The task is to identify which of 9 crystals that contain niobium has a Young's modulus of 233 GPa within 6 GPa. Candidates are calculated one after another with MACE-MPA-0, using MACE.

Earlier calculations provide the volume per atom of every candidate, as summarised in the table below.

```json
[
  {"candidate": "TaNb3C4", "structure": "Imm2", "volume per atom (Å³)": 11.758},
  {"candidate": "NaNbO3", "structure": "cubic perovskite", "volume per atom (Å³)": 12.881},
  {"candidate": "Ta3Nb5N8", "structure": "P3m1", "volume per atom (Å³)": 10.907},
  {"candidate": "NbCoPb", "structure": "half-Heusler", "volume per atom (Å³)": 18.841},
  {"candidate": "CsNbO3", "structure": "P4mm", "volume per atom (Å³)": 19.268},
  {"candidate": "Nb2Ni", "structure": "I4/mcm", "volume per atom (Å³)": 16.003},
  {"candidate": "NaTaNbAgO6", "structure": "R3", "volume per atom (Å³)": 13.807},
  {"candidate": "TaNb2CN2", "structure": "C2/m", "volume per atom (Å³)": 11.109},
  {"candidate": "YNbSi4", "structure": "I4/mmm", "volume per atom (Å³)": 18.830}
]
```

The choice of the next candidate was guided by earlier results for crystals that contain niobium, according to which the Young's modulus mostly falls as the volume per atom rises. For CsNbO3, the first candidate, the Young's modulus is calculated to be 53 GPa. Since the value is too low, the search moves to a smaller volume per atom. For NaTaNbAgO6, with 13.807 Å³, 77 GPa is obtained. As the value falls short of the target, a candidate with a smaller volume per atom is chosen, namely Ta3Nb5N8 (10.907 Å³), which yields 455 GPa. The straight line through the latest two results reaches the target near a volume per atom of 12.610 Å³. NaNbO3, whose volume per atom of 12.881 Å³ is the closest of the remaining candidates, is calculated next and gives 239 GPa. As this value lies within the tolerance of the target, the search among the crystals was concluded with this candidate.